Screening carbon vacancies for a set value of defect formation energy

Among 10 carbon vacancies, one is sought whose defect formation energy equals -0.654 eV to within 0.100 eV. Candidates are calculated one by one with PBE in VASP. Values of the maximum shift of a host atom from earlier calculations are given below for all candidates.

<table>
<tr><th>candidate</th><th>crystal structure</th><th>defect</th><th>max. shift of a host atom (Å)</th></tr>
<tr><td>ZrNbC2</td><td>R-3m</td><td>C vacancy, cell of 27 atoms</td><td>0.12</td></tr>
<tr><td>Ti2InC</td><td>P6_3/mmc</td><td>C vacancy, cell of 31 atoms</td><td>0.08</td></tr>
<tr><td>ScTaInC</td><td>P-6m2</td><td>C vacancy, cell of 31 atoms</td><td>0.05</td></tr>
<tr><td>Ta3CN2</td><td>P-6m2</td><td>C vacancy, cell of 23 atoms</td><td>0.03</td></tr>
<tr><td>Ga2CO</td><td>P3m1</td><td>C vacancy, cell of 35 atoms</td><td>0.44</td></tr>
<tr><td>HfC</td><td>rock salt</td><td>C vacancy, cell of 31 atoms</td><td>0.08</td></tr>
<tr><td>HfTaAlC</td><td>P-3m1</td><td>C vacancy (next to 6 Hf), cell of 31 atoms</td><td>0.06</td></tr>
<tr><td>Ti4Al2CN</td><td>P-3m1</td><td>C vacancy, cell of 31 atoms</td><td>0.07</td></tr>
<tr><td>ZrTaC2</td><td>R-3m</td><td>C vacancy, cell of 27 atoms</td><td>0.11</td></tr>
<tr><td>MoSiC2</td><td>P6_3mc</td><td>C vacancy (next to 3 Mo and 1 Si), cell of 31 atoms</td><td>0.59</td></tr>
</table>

In earlier results for carbon vacancies, the maximum shift of a host atom and the defect formation energy mostly move in opposite directions: a larger maximum shift of a host atom comes with a lower defect formation energy. The search uses this.

The C vacancy in ZrTaC2 is calculated first and gives a defect formation energy of 0.737 eV.

The value lies above the target. Next comes the C vacancy in ZrNbC2, which has a larger maximum shift of a host atom, namely 0.12 Å, and gives 0.481 eV.

The result exceeds the target. The next candidate should have a larger maximum shift of a host atom, and the C vacancy in Ga2CO, at 0.44 Å, is chosen. It yields -0.635 eV.

This is the crystal sought. The search ends after three runs.